Which of the 10 crystals that contain sulfur has a band gap of 0.443 eV, to within 0.090 eV? The band gap is calculated for one candidate at a time with r2SCAN in GPAW.

For reference, the table below lists the formation energy of every candidate, taken from earlier calculations.

```
candidate       structure  formation energy (eV/atom)
ZnCu2SnSeS3            C2                      -0.562
Mg2SeS                 Cm                      -1.569
AlAgSeS        I2_12_12_1                      -0.829
HgS           zinc blende                      -0.257
Hf2SeS               Imm2                      -1.505
InS              wurtzite                      -0.417
Co4NiCuS8           F-43m                      -0.550
ScAs2S4I           P4/mmm                      -0.574
Cs2Y2Hg2SeS5         Amm2                      -1.534
YAgTeS               Pmm2                      -1.259
```

The choice of candidate is guided by earlier results for crystals that contain sulfur: in these, the formation energy and band gap mostly move in opposite directions, so a higher formation energy points to a smaller band gap. The calculation for ScAs2S4I, the first candidate, yields a band gap of 0.000 eV. Too low. The next choice is YAgTeS, whose formation energy of -1.259 eV/atom is lower, and it yields 0.451 eV. With this result inside the tolerance, the crystal sought has been found.